### Looking for a target maximum zone-centre phonon frequency without LO shift among crystals of four elements

We are looking for a crystal among 11 crystals of four elements with a maximum zone-centre phonon frequency without LO shift of 715.6 cm⁻¹, give or take 20.0 cm⁻¹. Each candidate is calculated in turn with PBEsol in VASP 6.6.1.

The table below lists the volume per atom for each candidate, as found in earlier calculations.

```
candidate    structure  volume per atom (Å³)
Zn2BeSe2S         P3m1                19.623
ZnAlGaSe4          I-4                23.570
ZrHfTi2S8         C222                20.905
CsRbIBr         P4/mmm                48.844
NaInBrCl          P4mm                25.428
MgZn2CdSe4          Cm                24.768
BaSrIN             R3m                28.505
Ti2Pt2SiGe         R3m                16.931
MgZn3SeS3         P3m1                20.847
Zn3Be2Se2S3        R3m                18.380
Mg6WTeO12          R-3                10.983
```

Earlier results for crystals of four elements show that those with a larger volume per atom mostly have a lower maximum zone-centre phonon frequency without LO shift. We use that to pick the next candidate. The first candidate, NaInBrCl, gives 155.8 cm⁻¹. Since that falls short, we go for a smaller volume per atom. Mg6WTeO12, with a volume per atom of 10.983 Å³, gives 832.4 cm⁻¹. A straight line through the last two results puts the target at a volume per atom of about 13.477 Å³. Of the candidates left, Ti2Pt2SiGe comes nearest (16.931 Å³), and it gives 326.2 cm⁻¹. We stopped here without a match. Going by the results so far and the rule we searched with, the crystal we want should have a volume per atom between 10.983 Å³ and 16.931 Å³, but none of the untried candidates falls in that range. The closest we got was Mg6WTeO12, at 832.4 cm⁻¹.